# Which of the crystals that contain aluminium has the wanted Young's modulus

Question: which of 12 crystals that contain aluminium has a Young's modulus of 49.8 GPa, within 3.0 GPa? The Young's modulus is calculated with SevenNet-l3i5 in SevenNet, one candidate at a time.

From earlier calculations, the candidates have the following values of volume per atom.

```
candidate    structure  volume per atom (Å³)
Al4AsP3            R3m                  21.4
AlGaAsP     I2_12_12_1                  22.1
AlCoCuIr         I-4m2                  12.7
Al6AsP5           P31m                  21.2
Al3GaPb2O8          P1                  15.0
Al2Co3Cu3         R-3m                  11.8
CsAlSiO4          Pnc2                  17.1
LuSc2AlO6           R3                  11.4
AlInBiP           P3m1                  30.2
Al3GaInAs5          Cm                  24.8
AlInAg2O4          P-1                  13.3
AlGa3Cu4O8       P-3m1                  11.1
```

For crystals that contain aluminium, earlier results indicate that the Young's modulus is mostly lower where the volume per atom is larger. The search uses this to decide which candidate to try.

The search starts with Al4AsP3. The result is 100.6 GPa.

Too high, so the search moves to a larger volume per atom. AlInBiP has 30.2 Å³ and gives 48.8 GPa.

This crystal meets the target. Done.